## Finding a crystal with a chosen maximum zone-centre phonon frequency without LO shift among crystals of space group R-3m

PBE+D3(BJ) calculations in GPAW, one candidate at a time, are used to find which of 11 crystals of space group R-3m has a maximum zone-centre phonon frequency without LO shift of 378 cm⁻¹ to within 9 cm⁻¹.

The candidates and their volumes per atom, as found in earlier calculations, are as follows.

```
candidate  volume per atom (Å³)
Sb2Se3                    26.13
Sb2S3                     23.52
Sb2Te2Se                  29.51
NiCl2                     19.57
Ca2P                      32.88
TaS2                      19.00
NbS2                      18.86
Ca2N                      23.04
Sb2Te3                    31.21
MgCl2                     21.99
GaAs                      23.49
```

For crystals of space group R-3m, earlier results link volume per atom and maximum zone-centre phonon frequency without LO shift: where the volume per atom is larger, the maximum zone-centre phonon frequency without LO shift is mostly lower. This sets the order of the search.

1. Run 1, Sb2Te2Se: 179 cm⁻¹.
2. Too low, so a crystal with a smaller volume per atom is next: NbS2 (volume per atom 18.86 Å³). It gives 404 cm⁻¹.
3. A straight line through the last two results puts the target at a volume per atom of about 20.09 Å³. Nearest remaining: NiCl2 (19.57 Å³), which gives 263 cm⁻¹.
4. The result is too low. Moving to a smaller volume per atom, TaS2 at 19.00 Å³ gives 380 cm⁻¹.

TaS2 is within tolerance (380 cm⁻¹). Total: four runs.